## Which of the films with (11-20) faces has the desired surface energy?

To find a surface energy of 1.967 J/m², within 0.070 J/m², among 9 films with (11-20) faces, I ran PBE calculations in GPAW for one candidate after another. Listed here is the mean nearest-neighbour distance of each candidate, as obtained in earlier calculations.

| candidate | crystal structure | film | mean nearest-neighbour distance (Å) |
|---|---|---|---|
| AlIn2As3(11-20) | P3m1 | 8.5 Å | 2.5581 |
| CrAuO2(11-20) | R-3m | 9.1 Å | 1.9847 |
| Rh2Ir(11-20) | CdI2 type | 4.1 Å | 2.5573 |
| Al2CS(11-20) | R-3m | 6.4 Å | 2.0917 |
| MgZnO2(11-20) | R3m | 6.5 Å | 1.9216 |
| BP(11-20) | R-3m | 4.8 Å | 1.7976 |
| RbYS2(11-20) | R-3m | 6.1 Å | 2.8248 |
| TaNbC2(11-20) | P-6m2 | 3.7 Å | 2.0626 |
| SnPbTe2(11-20) | R-3m | 6.9 Å | 3.1250 |

For films with (11-20) faces, previous results indicate that the mean nearest-neighbour distance and the surface energy tend to move in opposite directions: where the mean nearest-neighbour distance is larger, the surface energy is mostly lower. This informs the order of candidates. The first candidate is CrAuO2(11-20), with a calculated surface energy of 1.158 J/m². Too low, so BP(11-20) was next, as its mean nearest-neighbour distance of 1.7976 Å is smaller. The result was 1.977 J/m². That matches the target of 1.967 J/m², so this crystal is the one looked for.